# Finding the biaxial strain in the (010) plane at which Zr3TiN4 (Pmmm) reaches a given volume per atom

To find the biaxial strain in the (010) plane that gives Zr3TiN4 (Pmmm) a volume per atom of 10.931 Å³ within 0.030 Å³, I ran PET-OMAD-S calculations in UPET. Settings other than -1.6, -0.8, 0, +0.8 and +1.6 % cannot be run.

The first run, at 0 %, gives 11.222 Å³. The value so far is too high. Since stretching a crystal usually gives it more volume, the next run was -1.6 %, which gave 10.933 Å³. So the setting is -1.6 %: it gives 10.933 Å³, close enough to 10.931 Å³.